Which of the crystals that contain indium has the band gap we want

Which of 13 crystals that contain indium has a band gap of 0.787 eV, within 0.070 eV? To find out, we run r2SCAN calculations in VASP 6.6.1, one candidate per run. Before any of these calculations, the crystal structures had been relaxed with PBEsol, which is another method. The table gives the mean atomic mass for all the candidates, known beforehand.

| candidate | structure | mean atomic mass (u) |
|---|---|---|
| Al3InAs2P2 | R3m | 51 |
| InBi | P4/nmm | 162 |
| Sc2Al2InN5 | I4/mmm | 33 |
| Sc2AlInN4 | R3m | 36 |
| Ga2InN3 | P3m1 | 49 |
| In2AgAuSn6 | C2 | 125 |
| GaInN2 | P-4m2 | 53 |
| Sr2TaInO6 | Fm-3m | 57 |
| In5Ag3Sn3Sb | Amm2 | 115 |
| HfInAu2 | Heusler | 172 |
| In3Ag6Au5 | P3m1 | 141 |
| Ti12GaIn2Sn | P-6m2 | 62 |
| YScAlInN4 | Pm | 41 |

Going by earlier results for crystals that contain indium, those whose mean atomic mass is higher mostly have a band gap that is smaller. That steers the next pick. Our first calculation is for Sc2AlInN4, which comes to 1.470 eV. The result exceeds the target, and the search turns to a higher mean atomic mass. The choice is Ti12GaIn2Sn, at 62 u, which yields 0.000 eV. A straight line through the last two results puts the target at a mean atomic mass of about 48 u. Of the candidates left, Ga2InN3 is nearest, at 49 u, and gives 0.804 eV. Finally, Ga2InN3 comes out at 0.804 eV, close enough to 0.787 eV, and we stop after three runs.